The strain along [001] under uniaxial stress at which BaZrN2 (P4/nmm) reaches the wanted volume per atom

The volume per atom of BaZrN2 (P4/nmm) should come to 17.98 Å³, within 0.02 Å³. I searched for the strain along [001] under uniaxial stress that does this, using PBEsol in SIESTA 5.4.2. The calculations can only be done at -1.5, 0, +1.5 and +3 %, so those are the values to pick from.

At -1.5 %, the result was 17.85 Å³. The value so far is too low. We know that stretching a crystal usually gives it more volume. So I tried +1.5 % next. It gives 18.10 Å³. Drawing a straight line through the last two points gives about +0.1 %. The closest I could run was 0 %, which gave 17.98 Å³. This lies within the tolerance of the target. The search took three runs.